Finding the pressure at which B2SbP (P-4m2) reaches a target lattice parameter a

Calculations with LDA in GPAW are used to locate the pressure at which B2SbP (P-4m2) has a lattice parameter a of 3.3559 Å, within 0.0030 Å. Calculations are available only at 0, 2, 4, 6 and 8 GPa.

Beginning at 0 GPa, the calculation returns 3.4011 Å. So far the value is too high. It is known that pressure usually shortens the lattice parameters. The next run accordingly used 2 GPa and obtained 3.3851 Å.

A straight line through the last two runs reaches the target at about 5.6 GPa. The nearest available setting is 6 GPa, which gives 3.3558 Å. This satisfies the tolerance around the target 3.3559 Å, and the search concludes after three runs.